The target is a bulk modulus of 57.3 GPa, within 5.0 GPa, among 10 crystals that contain strontium. The bulk modulus is obtained for one candidate at a time from PBEsol calculations in the unnamed code.

The following table lists the volume per atom of the candidates, taken from earlier calculations.

```
candidate   structure  volume per atom (Å³)
SrTiNiAs2       I-4m2                 19.54
BaSrHf2O6       Fm-3m                 14.11
Sr2NbBiO6        Amm2                 22.87
SrCa2La        P4/mmm                 40.88
SrCuAuGe2       I-4m2                 19.51
BaSrHfSnO6     P4/nmm                 13.91
SrNiF6           R-3m                 12.08
Sr2CdSe2F2      P-4m2                 21.66
BaSrHf2O6      P4/mmm                 14.10
SrGa2Au3       P6/mmm                 20.17
```

Within crystals that contain strontium, earlier results show a lower bulk modulus mostly accompanying a larger volume per atom, which guides the selection.

A first calculation for SrGa2Au3 yields 90.1 GPa.

Since the value is too high, a candidate with a larger volume per atom follows, namely Sr2NbBiO6 with 22.87 Å³. The calculation gives 40.1 GPa.

A straight line through the last two results puts the target at a volume per atom of about 21.94 Å³. Sr2CdSe2F2 comes nearest among those left, at 21.66 Å³. It gives 54.7 GPa.

This identifies the crystal sought, after three runs.